Which biaxial strain in its plane gives MnCdCl4 (single layer) the electron affinity we want?

The task is to find the biaxial strain in its plane at which MnCdCl4 (single layer) has an electron affinity of 3.312 eV, within 0.010 eV. I use HSE06 in VASP 6.6.1 for the calculations. I took crystal structures that had already been relaxed with PBEsol. I can only run the calculations at 0, +1.2, +2.4 and +3.6 %, so the answer must be picked from these settings.

The first calculation is at +1.2 %. It gives 3.229 eV. The value is below the target. With a single run I cannot tell the direction, so I try 0 % next and get 3.142 eV.

A straight line through the last two runs reaches the target at about +2.3 %. The nearest setting available is +2.4 %, and it gives 3.315 eV. This is within the tolerance of the target, so I stop here after three runs.

For reference, I collect every run from the steps above in the following table, in the order in which they were made.

```
strain (%)  electron affinity (eV)
1.2                          3.229
0                            3.142
2.4                          3.315
```